**CdSiAs2 (I-42d): biaxial strain in the (100) plane for a specified minimum direct gap**

For CdSiAs2 (I-42d), the biaxial strain in the (100) plane giving a minimum direct gap of 0.495 eV, within 0.008 eV, is located through PBEsol+D3(BJ) calculations in GPAW 26.7.0. Geometries come from an earlier relaxation with HSE06. The available settings are limited to -1, 0, +1 and +2 %. No other values can be run.

Starting at 0 % gives 0.551 eV. The result exceeds the target. A second run at +1 %, to find the direction, gives 0.498 eV. That meets the target within the tolerance. The search stops here after two runs.